We look for the pressure at which Sn (diamond) has a density of 5.767 g/cm³, within 0.010 g/cm³. The runs use r2SCAN+rVV10 in VASP. We can only run the calculations at 0, 0.5, 1, 1.5 and 2 GPa.

Starting at 0 GPa yields 5.648 g/cm³.

Because pressure raises the density, a result that is too low calls for a move toward 1 GPa. That run gives 5.767 g/cm³.

At 1 GPa, the value is 5.767 g/cm³, close enough to 5.767 g/cm³. Total: two runs.